# Finding a target electron affinity in films that contain antimony

This search covers 8 films that contain antimony. The target is an electron affinity of 3.721 eV, within 0.020 eV, and each candidate gets its own revPBE run in SIESTA. The structures were relaxed beforehand with PBE.

The table lists the band gap of each candidate from earlier calculations.

```
candidate          crystal structure    film  band gap (eV)
Ga5Sb4As(100)                  I-4m2   4.3 Å           0.85
Al4InSb5(11-20)                  R3m   8.9 Å           0.87
BaCd2BiSb(11-20)                P3m1   4.9 Å           1.26
AlGaIn2Sb4(11-20)                R3m  11.4 Å           0.69
AlGa2Sb2As(11-20)               P3m1   4.3 Å           1.47
Ga3Sb2As(11-20)                 P3m1   8.6 Å           0.84
Al4SbAsP2(11-20)                 R3m  10.1 Å           0.46
Ga2SbAs(11-20)                   R3m   8.5 Å           0.93
```

Earlier results show a trend for films that contain antimony. A larger band gap usually comes with a smaller electron affinity. We choose candidates with this in mind.

We start with AlGa2Sb2As(11-20), which gives 3.384 eV.

The value is below the target. We move to a smaller band gap and try Ga2SbAs(11-20) (0.93 eV), which gives 3.620 eV.

A line through the last two points suggests a band gap of roughly 0.70 eV. Among those left, AlGaIn2Sb4(11-20) is closest at 0.69 eV and gives 3.721 eV.

This crystal fits, and the search is done after three runs.